The aim is to find, among 12 crystals that contain gallium, one with an isotopically pure lattice thermal conductivity at 300 K of 7 W/(m K), within 1 W/(m K). We calculate the isotopically pure lattice thermal conductivity at 300 K for one candidate at a time with PET-OMat-S+D3(BJ) in UPET 0.3.1. Earlier calculations give the transverse speed of sound of each candidate, listed below.

```
candidate            transverse speed of sound (km/s)
Ga3InSb4 (P-43m)                                2.115
Al2GaP2N (I-4m2)                                4.245
GaInP2 (P3m1)                                   2.878
Ga4In3Sb7 (R3m)                                 1.943
Ga4In2Sb3As3 (P3m1)                             2.261
NbGaO4 (I-4m2)                                  2.877
Ga5InSb6 (P3m1)                                 2.121
GaAs (zinc blende)                              2.736
Ga7Sb3As4 (R3m)                                 2.454
AlGaIn2P4 (P-4m2)                               2.991
Ga2AsP (P-4m2)                                  3.051
Ga5AsP4 (Imm2)                                  3.309
```

Since earlier results for crystals that contain gallium show a higher transverse speed of sound mostly going with a higher isotopically pure lattice thermal conductivity at 300 K, the search follows that pattern when choosing candidates.

A first calculation for AlGaIn2P4 gives an isotopically pure lattice thermal conductivity at 300 K of 36 W/(m K).

Too high. We move to a lower transverse speed of sound and try Ga4In3Sb7 (1.943 km/s), which gives 7 W/(m K).

That fits, so the search stops with this crystal.